Using PBEsol in VASP 6.6.1, we look through 14 crystals of space group F-43m one by one for a mean nearest-neighbour distance of 2.9137 Å, within 0.0300 Å. Below, each candidate is listed with its known mean atomic mass.

```
candidate   mean atomic mass (u)
V4GaO8                      30.9
SrMgZrVO6                   35.0
BaSeO4                      46.7
WSiO4                       46.0
LiCdAuSn                   108.8
TaVCo4                      77.9
CaScFe4                     51.4
Li2InRh                     57.9
BaCoWSnO6                   59.5
AlNiCuAg                    64.3
NbNi4Sn                     74.4
VMnCr4O8                    31.6
SrHfNbPbO6                  66.2
TiCu2Pt                     92.5
```

Previous results for crystals of space group F-43m point to a trend: a higher mean atomic mass mostly comes with a larger mean nearest-neighbour distance. The search follows this trend.

1. We start with BaCoWSnO6, which gives 2.1211 Å.
2. Too low, then, so we look for a higher mean atomic mass and pick LiCdAuSn (108.8 u). The result is 2.8994 Å.

This crystal is the one sought, which ends the search after two runs.